### Finding the biaxial strain in the (010) plane that gives HfSnS4 (Imma) a desired mean nearest-neighbour distance

Calculations with MACE-MPA-0 in MACE are used to determine the biaxial strain in the (010) plane at which HfSnS4 (Imma) reaches a mean nearest-neighbour distance of 2.5684 Å, allowing a deviation of 0.0006 Å. Calculations are available only at -2.25, -1.5, -0.75 and 0 %, so the answer can be given only in terms of these settings.

The first run, at 0 %, gives 2.5701 Å.

The value obtained so far is too high, and since stretching a crystal usually moves its atoms apart, the next run was placed at -0.75 %, which gave 2.5672 Å. Since the target of 2.5684 Å falls between the results at -0.75 % and 0 %, two adjacent settings, and neither is within the tolerance, the search concludes without a match. The nearer of the two is -0.75 %, which gave 2.5672 Å, and a linear interpolation suggests that the target would be reached near -0.44 %.